### Looking for a crystal with a chosen shear modulus among crystals that contain carbon

Among 9 crystals that contain carbon, I searched for the one whose shear modulus is 74 GPa, with a tolerance of 6 GPa. I calculated the shear modulus for each candidate in turn using MACE-MPA-0 in MACE.

From earlier calculations, I already knew the volume per atom of each candidate. These values are listed here:

```
candidate   structure  volume per atom (Å³)
NbSnC2          P-4m2                  15.6
Ta6CN5           Amm2                  11.3
Si4Ge2SnC          Cm                  20.1
SiC3O8             C2                   9.1
HfTa3C4          C2/m                  11.4
ZrTiC2         P4/mmm                  11.9
ZrHf3Si2C2         Pm                  14.3
Hf2RuC       P6_3/mmc                  15.2
Ti3NbCN3          R3m                  10.0
```

For crystals that contain carbon, earlier results suggest that the shear modulus is mostly lower when the volume per atom is larger. I used this rule to pick candidates. The first candidate I calculated was HfTa3C4, and its shear modulus came out as 228 GPa. Since the result was above the target, I moved to a larger volume per atom and tried Si4Ge2SnC (20.1 Å³), which gave 34 GPa. Because the result was too low, I looked for a smaller volume per atom and chose Hf2RuC at 15.2 Å³. I got 74 GPa. I reached the target with Hf2RuC at 74 GPa, after three runs.